Search for a target electron affinity among films with (001) faces that contain oxygen

Among 8 films with (001) faces that contain oxygen, one is sought whose electron affinity equals 1.4 eV within 0.1 eV. Each candidate is calculated in turn with LAK in VASP. The atomic positions and cell shapes were optimized in advance with another method, r2SCAN.

From earlier calculations, the band gap is known for every candidate. The values are shown below.

```
candidate     crystal structure    film  band gap (eV)
Hf2N2O(001)                C2/c   7.2 Å          3.728
MgHf2O5(001)               Cmcm  10.4 Å          3.947
SnO2(001)                  Pbcn  13.1 Å          1.176
Al4GeO8(001)               C2/m  15.2 Å          2.938
TiO2(001)                  Pnma  18.0 Å          3.198
CaMoO4(001)              I4_1/a  11.3 Å          3.798
ZrGeO4(001)              I4_1/a  10.5 Å          4.673
BaGeO3(001)          P2_12_12_1  19.3 Å          4.035
```

Earlier results for films with (001) faces that contain oxygen indicate that the band gap and the electron affinity mostly move in opposite directions. Candidates with a larger band gap are therefore expected to have a smaller electron affinity.

Starting with MgHf2O5(001), the search obtains an electron affinity of 1.8 eV. The value exceeds the target. The next choice is BaGeO3(001), which has a larger band gap of 4.035 eV, and the calculation gives 1.4 eV. That result is within the tolerance, so this is the crystal that was sought.